To find the thickness of a film with (11-20) faces that brings the net spin moment per atom of FeNi (WC type) to 1.816 μB (within 0.008 μB), a series of PBEsol calculations was run in GPAW 26.7.0. Only the following settings can be checked: 3.7, 4.9, 6.2 and 7.4 Å.

The first run, at 6.2 Å, gives 1.742 μB. Since the value is too low and the direction is not yet known, a second run was made at 7.4 Å. It gives 1.666 μB. Reversing direction to 4.9 Å yields 1.776 μB. The last step went the right way but not far enough, so 3.7 Å, further on, is next. It gives 1.818 μB. Since this is within tolerance, the search ends after four runs.